Out of 10 crystals of space group R3m that contain hydrogen, we look for one with a minimum direct gap of 1.5 eV, within 0.1 eV, and compute the minimum direct gap one candidate at a time with PBEsol in VASP 6.6.1. We know the volume per atom of every candidate from earlier calculations. The table shows them.

```
candidate  volume per atom (Å³)
YH3C3O6                     9.3
NaHO                       10.0
InGe3H3O6                  13.8
ScH3C3O6                    8.5
BaPH                       23.5
LuGe3H3O6                  13.9
SrAsH                      21.4
LiHO                        7.5
ScGe3H3O6                  13.4
YGe3H3O6                   14.0
```

Among crystals of space group R3m that contain hydrogen, a larger volume per atom mostly goes with a smaller minimum direct gap, judging by earlier results. That guides our choice here.

Our first calculation, for YH3C3O6, gives a minimum direct gap of 3.8 eV. Too high. We move to a larger volume per atom and take BaPH, whose volume per atom is 23.5 Å³. It gives 1.0 eV. The linear estimate from our last two results points to a volume per atom of about 21.0 Å³. We take SrAsH, nearest at 21.4 Å³, and get 1.5 eV. We hit the target with SrAsH, at 1.5 eV, after three runs.